The task is to bring the density of HgTe (P3_221) to 8.925 g/cm³, within 0.004 g/cm³, by changing the strain along [1-100] under uniaxial stress. Each run is a PBEsol calculation in CP2K 2026.2. The available settings are -2.25, -1.5, -0.75 and 0 %. Runs at any other setting are not possible.

The first run, at -0.75 %, gives 8.953 g/cm³.

The last run gives a value that is too high. The next setting follows from the fact that stretching a crystal usually lowers its density. It is 0 %, and it gives 8.923 g/cm³.

It is within the tolerance. So two runs were enough to reach the target.

By interpolation, the setting for exactly 8.925 g/cm³ is about -0.050 %.